The question is which of 10 crystals that contain zinc has a formation energy of −1.522 eV/atom, within 0.080 eV/atom. The formation energy is calculated with r2SCAN in the unnamed plane-wave code, one candidate at a time. Each candidate's mean atomic mass, which is known in advance, appears in the following table.

```
candidate             mean atomic mass (u)
MgZnGeS4 (Imma)                         42
ZnCu2GeTe4 (I-4)                        97
ZnCdTe2 (Pmc2_1)                       108
V2Zn5Al (C222)                          57
ZnGa2PbO6 (P-6m2)                       51
NaZnGe (P4/nmm)                         54
MgZn4S2O3 (Cm)                          40
Zn3CdSe2S2 (P3m1)                       66
ZnAlInO4 (Imma)                         39
Zn2AlInO5 (P6_3/mmc)                    39
```

The choice was guided by earlier results for crystals that contain zinc, in which a higher mean atomic mass usually accompanied a higher formation energy.

The initial candidate, ZnGa2PbO6, has a calculated formation energy of −1.200 eV/atom. This is too high, so a crystal with a lower mean atomic mass is taken next: MgZnGeS4, with a mean atomic mass of 42 u. It gives −0.756 eV/atom. The result for MgZnGeS4 moved away from the target, contrary to the rule of thumb, which shows that the mean atomic mass is not the only factor. Since the value exceeds the target, the next candidate is ZnAlInO4, whose mean atomic mass is lower at 39 u. Its result is −2.255 eV/atom. Too low a value calls for a higher mean atomic mass, so MgZn4S2O3, with 40 u, follows and gives −1.514 eV/atom. This crystal is therefore the one that was sought, and the search ended there.